# Target minimum direct gap search across crystals of four elements

We search 12 crystals of four elements for one with a minimum direct gap of 2.682 eV, give or take 0.100 eV, running r2SCAN+rVV10 in VASP 6.6.1 for one candidate at a time. Earlier calculations give the mean nearest-neighbour distance for each candidate, listed in the table below.

```
candidate,structure,mean nearest-neighbour distance (Å)
GeBiSb3Te7,P3m1,3.021
InSbTe2S,R3m,2.894
Bi3SbTe4Se2,Pm,3.014
Mo4Te4Se3S,Pm,2.570
GeBiSbTe4,Pm,2.957
LaTiNO2,I2_12_12_1,2.075
NaScSn2O6,P4/mmm,2.139
Pb4Sb2Te2S5,R-3m,2.958
Ba2ZrTiO6,P4mm,2.143
CdPbSeS,R3m,2.824
Ge5Sn3Se4S4,Pm,2.502
Li2ZnSnS4,Pc,2.359
```

The choice follows a trend from earlier results: in crystals of four elements, the mean nearest-neighbour distance and minimum direct gap mostly move in opposite directions, so a larger mean nearest-neighbour distance points to a smaller minimum direct gap.

The calculation for Ge5Sn3Se4S4, our first pick, gives 1.136 eV. That is too low, so we move to a crystal with a smaller mean nearest-neighbour distance: NaScSn2O6, at 2.139 Å. It gives 2.864 eV. We fit a straight line to the last two results and find a mean nearest-neighbour distance of about 2.177 Å. Among the rest, Ba2ZrTiO6 (2.143 Å) is nearest. It gives 2.899 eV. Against expectation, Ba2ZrTiO6 takes us further from the target. Clearly the mean nearest-neighbour distance is not the only factor. We carry on. Since the value is too high, we try Li2ZnSnS4, which has a larger mean nearest-neighbour distance (2.359 Å). Result: 2.721 eV. That matches 2.682 eV, and the search ends with this crystal after four runs.